The search is for one of 15 crystals that contain titanium with a formation energy of -0.725 eV/atom, give or take 0.060 eV/atom. Each candidate is calculated in turn with PET-OMAD-S in UPET 0.3.1.

The volume per atom of every candidate is known from previous calculations. Here they are:

| candidate | structure | volume per atom (Å³) |
|---|---|---|
| Ti2NbW3C6 | C2/m | 10.24 |
| TiRe | Cmmm | 14.78 |
| Ti6CN5 | C2/m | 9.37 |
| TiWSi4 | Amm2 | 13.79 |
| Ti3Hg | Pm-3n | 16.75 |
| Ti3Ga | P6_3/mmc | 15.72 |
| TiVRe | Imma | 15.08 |
| ZrHfTi2Nb2N6 | P3m1 | 10.47 |
| ZrHf2TiNb2N6 | C2 | 10.84 |
| Ti2Ta2CN | P3m1 | 12.93 |
| NaTi2PC | P4mm | 18.77 |
| TiNbAl4 | Amm2 | 15.96 |
| Ti5SeS3 | Cm | 16.32 |
| Ca2TiGeP4 | I-4 | 22.43 |
| TiIn | P4/mmm | 18.45 |

The choice is guided by a pattern seen earlier in crystals that contain titanium. Those whose volume per atom is larger mostly have a higher formation energy.

Our first calculation, for Ti3Ga, gives -0.351 eV/atom.

The value lies above the target. A crystal with a smaller volume per atom should help, so TiWSi4 (13.79 Å³) is next, giving -0.373 eV/atom.

The result is above the target, so we turn to a crystal with a smaller volume per atom, namely ZrHf2TiNb2N6 (10.84 Å³), which gives -1.702 eV/atom.

The linear estimate from the last two results is a volume per atom of about 13.01 Å³. That makes Ti2Ta2CN, with 12.93 Å³, the nearest remaining match, and it gives -0.971 eV/atom.

After four runs, the search comes up empty. Going by the results so far and the rule that guided the search, the crystal we want should have a volume per atom between 12.93 Å³ and 13.79 Å³, yet none of the remaining candidates falls in that window. The closest result was that of Ti2Ta2CN, at -0.971 eV/atom.